Among crystals that contain antimony, a crystal with the wanted volume per atom

This section searches 9 crystals that contain antimony for one whose volume per atom is 12.757 Å³, within 0.400 Å³. Each candidate is calculated in turn with PBEsol in VASP.

The following table lists the candidates and their mean atomic masses, which are already known.

```
candidate	structure	mean atomic mass (u)
Ca3Ag3SbP2	P-6	70
TaNb3Zn2Ge4Sb2	I4mm	94
Sc2NiPdSb2	P-4m2	83
Al3BSb2As2	Pmm2	61
ScGaSb2	R-3m	90
LaSmSb2Te2	P4mm	131
Sb2S	Cmce	92
LiHf2SbO6	I-42m	58
Ga2In2BiSbP2	P3m1	95
```

In earlier results for crystals that contain antimony, a larger volume per atom is mostly found together with a higher mean atomic mass. This helps in picking the next candidate.

1. The first result is that of TaNb3Zn2Ge4Sb2: 17.925 Å³.
2. This is above the target, and Ca3Ag3SbP2 is chosen next for its lower mean atomic mass of 70 u. It yields 20.733 Å³.
3. Contrary to the rule of thumb, Ca3Ag3SbP2 lies further from the target, which shows that the mean atomic mass alone does not decide the result. The search goes on. With the value too high, a candidate with a lower mean atomic mass follows. LiHf2SbO6, whose mean atomic mass is 58 u, gives 12.607 Å³.

With this, the search has found the crystal it was looking for after three runs.